Which of 11 crystals of three elements comes to a maximum zone-centre phonon frequency without LO shift of 806 cm⁻¹, within 30 cm⁻¹? Calculations with PBE in VASP 6.6.1, made one candidate at a time, answer this.

For each candidate, the bulk modulus was already available from earlier calculations. These values are as follows.

```
candidate              bulk modulus (GPa)
Hg4Te3Se (P-43m)                     35.8
Zn2TeSe (P-4m2)                      49.4
Ti2Si3C5 (R3m)                      185.3
BaAg2Se2 (I4/mmm)                    47.7
Al5As3P2 (R3m)                       73.1
RbNbN2 (R-3m)                       122.3
YGaN2 (P-4m2)                       125.0
CdAs2O6 (P-31m)                     129.1
TaVN (P4/nmm)                       277.9
TiPtGe (half-Heusler)               152.3
ZrSiO4 (Cmmm)                       230.9
```

Earlier results for crystals of three elements show that those with a higher bulk modulus mostly have a higher maximum zone-centre phonon frequency without LO shift, and I used this to guide the choice.

A first calculation for BaAg2Se2 gave 154 cm⁻¹. The value was too low. ZrSiO4 has a higher bulk modulus (230.9 GPa) and gave 813 cm⁻¹. With this result inside the tolerance, this crystal is the one sought, found after two runs.